The aim is to find the biaxial strain in the (111) plane at which the mean nearest-neighbour distance of Sn (diamond) reaches 2.8347 Å, within 0.0009 Å. This is determined by a series of PBEsol calculations in Quantum ESPRESSO. Calculations are available only at the following settings: -1, 0, +1 and +2 %.

The initial setting is −1 %. This gives 2.8180 Å. So far the value is too low. It is known that stretching a crystal usually moves its atoms apart. The search therefore moves to +1 %, and the result is 2.8371 Å. Between −1 % and +1 % the target must be crossed. The next calculation is accordingly placed at 0 % and gives 2.8326 Å. The search ends without a setting that satisfies the tolerance. Between the neighbouring settings 0 % and +1 % the result passes the target of 2.8347 Å, but neither is close enough. The best available is 0 %, at 2.8326 Å. Linear interpolation places the target at about +0.5 %.